# Which of the crystals of space group R-3m reaches a given maximum zone-centre phonon frequency without LO shift

The question here is which of 9 crystals of space group R-3m reaches a maximum zone-centre phonon frequency without LO shift of 588.48 cm⁻¹, within 10.00 cm⁻¹. Candidates are calculated one after the other with PET-OMat-S, using UPET.

Listed below is the mean nearest-neighbour distance for each candidate, known from calculations carried out earlier.

| candidate | mean nearest-neighbour distance (Å) |
|---|---|
| Cs2ZrFe3F12 | 2.1583 |
| Cd5TeSe2S2 | 2.8309 |
| SnPbSe2 | 3.0520 |
| V3Mo2N5 | 2.0812 |
| TaCrN2 | 2.1059 |
| Nb2Ru3N5 | 2.1338 |
| In2Co3Te2 | 2.5648 |
| Cs4CrPtF12 | 2.2150 |
| Cs4Ni3HgF12 | 2.2743 |

Among crystals of space group R-3m, earlier results suggest that the maximum zone-centre phonon frequency without LO shift mostly falls as the mean nearest-neighbour distance rises. The search uses this to choose the next candidate. The search begins with In2Co3Te2, which gives 313.57 cm⁻¹. The last result is too low, so a crystal with a smaller mean nearest-neighbour distance is next: V3Mo2N5, whose mean nearest-neighbour distance is 2.0812 Å. It gives 584.35 cm⁻¹. This crystal fits the search, and no further candidates are needed.